Target: a mean nearest-neighbour distance of 2.6505 Å for PtRu3 (R-3m), within 0.0020 Å. The setting to vary is the strain along [1-100] under uniaxial stress. All runs use MACE-MPA-0 in MACE. The search is limited to -4.5, -3, -1.5 and 0 %. Runs cannot be made at any other setting.

The first run is at 0 %. It gives 2.6841 Å. So far the result is too high. Since stretching a crystal usually moves its atoms apart, the search moves to -1.5 %. That run gives 2.6758 Å. Right direction, too small a step. The search continues at -3 %. It gives 2.6680 Å. The last step went the right way. It did not go far enough. The next run is at -4.5 %. It gives 2.6509 Å. This is within the tolerance. The search ends.

The table lists all runs described above. They appear in the order they were made.

```
strain (%)  mean nearest-neighbour distance (Å)
0                                        2.6841
-1.5                                     2.6758
-3                                       2.6680
-4.5                                     2.6509
```